# The band gap of MoO3 (P2_1/m) as a function of biaxial strain in the (001) plane

Calculations with M06 in VASP were used to determine the biaxial strain in the (001) plane for which MoO3 (P2_1/m) reaches a band gap of 4.04 eV, within 0.01 eV. The crystal structures had been relaxed beforehand with r2SCAN+rVV10. Calculations are available only at -1.5, -1, -0.5 and 0 %, so the answer is limited to these settings.

At 0 %, the starting point, the result is 4.11 eV. With the first run at an extreme setting giving too high a value, there was only one way to go, and -0.5 % was run next, giving 4.03 eV. With 4.03 eV at -0.5 %, the target of 4.04 eV is met, and the search ends after two runs. By interpolation between the runs, 4.04 eV itself corresponds to about -0.438 %.